### Screening of crystals of two elements for a target density

Calculations with RPBE+D3 in GPAW are used to find, among 13 crystals of two elements, a crystal whose density equals 7.2 g/cm³ to within 0.3 g/cm³. Only one candidate is calculated at a time. The table below summarizes the mean atomic mass of each candidate, which does not need to be calculated.

| candidate | mean atomic mass (u) |
|---|---|
| TiSe2 (CdI2 type) | 68.60 |
| TiO2 (P4_2/mnm) | 26.62 |
| FePt (P4/mmm) | 125.46 |
| GaN (wurtzite) | 41.87 |
| MoSe2 (P6_3/mmc) | 84.63 |
| SnS2 (CdI2 type) | 60.94 |
| SiC (P6_3mc) | 20.05 |
| SnSe2 (CdI2 type) | 92.22 |
| GaP (wurtzite) | 50.35 |
| TiAs (P6_3/mmc) | 61.39 |
| SnO2 (rutile) | 50.24 |
| TiAu (WC type) | 122.42 |
| GaAs (wurtzite) | 72.32 |

Among crystals of two elements, earlier results indicate that the density is mostly higher where the mean atomic mass is higher. This trend was used in selecting candidates.

The search is started with SiC, which gives 3.2 g/cm³. Since the value is too low, the search moves to a higher mean atomic mass. For SnS2, with 60.94 u, 4.3 g/cm³ is obtained. With the result below the target, SnSe2 is selected next for its higher mean atomic mass of 92.22 u. This yields 5.6 g/cm³. As the value falls short of the target, a candidate with a higher mean atomic mass is chosen, namely TiAu (122.42 u), which yields 11.8 g/cm³. A mean atomic mass between 92.22 u and 122.42 u is indicated by the search rule together with the results obtained so far. Since no untried candidate has a mean atomic mass within these bounds, no further calculations were carried out. The closest result, 5.6 g/cm³, was obtained for SnSe2.